Search over pressure for a target volume per atom of Al5Cu (Pmmn)

The aim was to find the pressure at which the volume per atom of Al5Cu (Pmmn) reached 14.393 Å³, within 0.030 Å³. Each run was an EAM calculation in LAMMPS. The settings open to the runs were limited to 0, 1.5, 3 and 4.5 GPa.

The first run, at 1.5 GPa, gave 14.568 Å³. The last value was too high. The next setting, 4.5 GPa, was taken from the side indicated by the fact that pressure lowers the volume per atom, and the run gave 14.248 Å³. A linear estimate from the last two runs put the target at about 3.1 GPa, so the next run was at 3 GPa, the closest setting available. It gave 14.400 Å³. This met the target within the tolerance. In all, three runs were made.

The following table records every run described above, in order of execution.

| pressure (GPa) | volume per atom (Å³) |
|---|---|
| 1.5 | 14.568 |
| 4.5 | 14.248 |
| 3 | 14.400 |